# Going through crystals that contain aluminium for one with the wanted minimum direct gap

This search goes through 11 crystals that contain aluminium looking for a minimum direct gap of 0.494 eV (tolerance 0.100 eV). Each candidate is calculated on its own, using PBE+D2 in Quantum ESPRESSO. Earlier calculations give the volume per atom for all candidates, collected in this table.

```json
[
  {"candidate": "ScAl2InN4", "structure": "I-4m2", "volume per atom (Å³)": 10.4},
  {"candidate": "AlN", "structure": "rock salt", "volume per atom (Å³)": 8.3},
  {"candidate": "AlN", "structure": "wurtzite", "volume per atom (Å³)": 10.6},
  {"candidate": "Al3As2P", "structure": "P3m1", "volume per atom (Å³)": 21.7},
  {"candidate": "Al3SbAs2", "structure": "P3m1", "volume per atom (Å³)": 24.5},
  {"candidate": "Al2SbAs", "structure": "R3m", "volume per atom (Å³)": 25.5},
  {"candidate": "YAlN2", "structure": "P4/mmm", "volume per atom (Å³)": 12.2},
  {"candidate": "AlCuO2", "structure": "P6_3/mmc", "volume per atom (Å³)": 10.1},
  {"candidate": "Al4TeSe2S", "structure": "P3m1", "volume per atom (Å³)": 25.2},
  {"candidate": "ScAlN2", "structure": "P4/mmm", "volume per atom (Å³)": 10.1},
  {"candidate": "AlAs", "structure": "wurtzite", "volume per atom (Å³)": 22.5}
]
```

In earlier results for crystals that contain aluminium, those with a larger volume per atom mostly showed a smaller minimum direct gap. So we lean on the volume per atom when choosing.

First candidate: AlCuO2, with a minimum direct gap of 2.535 eV.

The last result is above the target, so the search moves to a larger volume per atom. Al3As2P, with 21.7 Å³, gives 2.212 eV.

Since the value exceeds the target, the next candidate is Al4TeSe2S, whose volume per atom is larger at 25.2 Å³. Its result is 1.332 eV.

Too high, so we chose Al2SbAs, with a larger volume per atom of 25.5 Å³. It gives 0.534 eV.

That matches 0.494 eV within the tolerance, so this is our crystal.